The biaxial strain in the (100) plane at which ZnGeSeC (I2_12_12_1) attains a mean nearest-neighbour distance of 2.151 Å, within 0.001 Å, is sought through calculations with SevenNet-l3i5 in SevenNet 0.13.0. The computed data cover only the settings 0, +1.5, +3 and +4.5 %.

The first run, at +1.5 %, gives 2.142 Å.

The value so far is too low. Since stretching a crystal usually moves its atoms apart, the next run uses +3 %, which gives 2.151 Å.

As this lies within the tolerance, no further runs are needed. The search took two runs.